The transverse strain of GaAlAs2 (P-4m2) is to be brought to 0.236 %, within 0.020 %, by a suitable choice of strain along [100] under uniaxial stress. The calculations use LDA in VASP. For this question the available settings are -1, -0.5, +0.5 and +1 %. No other values can be computed.

The result of the first run, at +1 %, is -0.248 %. It is known that a crystal that is stretched in one direction usually shrinks across it. As the value obtained so far is too low, the search moves to +0.5 %, and the result there is -0.123 %.

A linear estimate from the last two results places the target near -0.94 %, so the next run is at -1 %, the closest setting. It gives 0.245 %. The result lies within the tolerance, and the search stops here.